We look for the strain along [0001] under uniaxial stress at which RhPb (P6/mmm) has a mean nearest-neighbour distance of 2.7654 Å, within 0.0009 Å. The runs use LDA in GPAW 26.7.0. Admissible settings: 0, +0.5, +1 and +1.5 %. No intermediate values can be computed.

Starting at +0.5 % gives 2.7536 Å. The value so far is too low. Since stretching a crystal usually moves its atoms apart, the next run uses +1 %. It gives 2.7595 Å. Fitting a straight line to the last two runs gives roughly +1.50 %. The closest setting is +1.5 %, where the value is 2.7655 Å. The tolerance is met, so no further run is needed.